# Finding a target minimum direct gap among crystals of three elements

The question is which of these 16 crystals of three elements has a minimum direct gap of 5.00 eV, within 0.20 eV. The minimum direct gap is calculated with r2SCAN0 in VASP 6.6.1, one candidate at a time. The crystal structures were relaxed with PBEsol beforehand, and these calculations use those geometries.

The table below gives the known mean atomic mass of each candidate.

```
candidate                  mean atomic mass (u)
SrPbO2 (P4/mmm)                            81.7
SrMg2As2 (P-3m1)                           57.2
TiSnO3 (cubic perovskite)                  42.9
YTaO4 (P-4m2)                              55.6
MgZnTe2 (P-4m2)                            86.2
Y5InN6 (C2/m)                              53.6
Si5GeN8 (Pm)                               23.2
CaTiO3 (Pnma)                              27.2
ScPtSb (half-Heusler)                     120.6
Zn3CdTe4 (P-43m)                          102.4
KMgP (P4/nmm)                              31.5
Al2AsP (R3m)                               40.0
MgSnO2 (P2_1/m)                            43.8
Cs2SnI6 (Fm-3m)                           127.3
ZrTiO4 (P-4m2)                             33.8
AlInP2 (P-4m2)                             50.9
```

The choice follows a trend seen in earlier results for crystals of three elements: those with a higher mean atomic mass mostly have a smaller minimum direct gap.

First up is SrMg2As2. Its minimum direct gap comes out at 3.45 eV.

Since the value falls short, a candidate with a lower mean atomic mass comes next. That is Si5GeN8 (23.2 u), which gives 6.92 eV.

A linear estimate from the last two points places the target near a mean atomic mass of 42.0 u. The nearest candidate left is TiSnO3 (42.9 u), which gives 3.01 eV.

A straight line through the last two results puts the target at a mean atomic mass of about 32.9 u. Of the remaining candidates, ZrTiO4 comes closest with 33.8 u, and it gives 5.03 eV.

That result is within the tolerance of the target, so this is the crystal the search was after.